One at a time, 14 crystals of space group P-6m2 are calculated with SevenNet-l3i5 in SevenNet 0.13.0 until one gives a bulk modulus of 72.4 GPa within 7.0 GPa.

For each candidate, the mean nearest-neighbour distance from earlier calculations is shown below.

```
candidate,mean nearest-neighbour distance (Å)
Co6NiPt,2.501
Zr3Ta2C5,2.325
HfPd4Ge,2.648
Fe5Pd,2.455
EuAl9CoPd,2.554
HfZnIn2O6,2.064
Co2AuSn,2.511
Co5CuRu,2.495
LaYAl6,2.869
AlCo4Ge,2.368
Ba2Sc2As2C,2.731
Nb2WCN2,2.185
Ni4Si3Ge3,2.366
Co5Pd,2.481
```

Within crystals of space group P-6m2, previous results link a larger mean nearest-neighbour distance mostly to a lower bulk modulus. The next candidate is chosen with this in mind.

The calculation for Co5CuRu comes first and returns 197.4 GPa.

Next is LaYAl6, whose mean nearest-neighbour distance of 2.869 Å is larger. Its result is 68.4 GPa.

Matching the target of 72.4 GPa, this crystal is the one sought, found after two runs.